Problem: 10 films that contain sulfur are candidates for a work function of 5.17 eV, within 0.06 eV. We calculate them one by one with LDA in Quantum ESPRESSO.

Start from mean nearest-neighbour distance, known for each candidate from earlier calculations.

| candidate | crystal structure | film | mean nearest-neighbour distance (Å) |
|---|---|---|---|
| ZrS(001) | P4/nmm | 16.1 Å | 2.553 |
| Pb2SeS(010) | C2/m | 6.3 Å | 2.848 |
| IrSbS(100) | Pmn2_1 | 9.6 Å | 2.359 |
| Sc2SeS2(100) | I-4m2 | 11.3 Å | 2.430 |
| Mn3SeS2(010) | Immm | 9.8 Å | 2.382 |
| WMoC2S2(010) | Cm | 3.7 Å | 1.877 |
| Pb5SeS4(100) | I4/mmm | 6.3 Å | 2.769 |
| MnS(110) | rock salt | 8.5 Å | 2.335 |
| V5S2O8(100) | – | 11 Å, S at the surface | 1.882 |
| PdS2(010) | Pbca | 8.4 Å | 2.137 |

For films that contain sulfur, earlier results show that those with a larger mean nearest-neighbour distance mostly have a smaller work function, so the choice follows mean nearest-neighbour distance.

1. Candidate 1 is Mn3SeS2(010), which gives 4.41 eV.
2. To bring the value up, we choose a smaller mean nearest-neighbour distance. PdS2(010) has 2.137 Å and gives 5.17 eV.

This is the one looked for. It agrees with 5.17 eV within the tolerance.